For Nb2SiC (R-3m), the pressure is sought at which the volume per atom equals 13.59 Å³, with a tolerance of 0.05 Å³. The values are obtained from calculations with PBE in Quantum ESPRESSO. Calculations can be performed only at the following settings: 0, 5, 10 and 15 GPa.

At 0 GPa, the first run produces a value of 14.26 Å³.

The result so far is too high. The relation that pressure lowers the volume per atom determines the side on which the search continues, and the calculation at 10 GPa yields 13.59 Å³.

This agrees with the target within the tolerance, so no further calculation is required.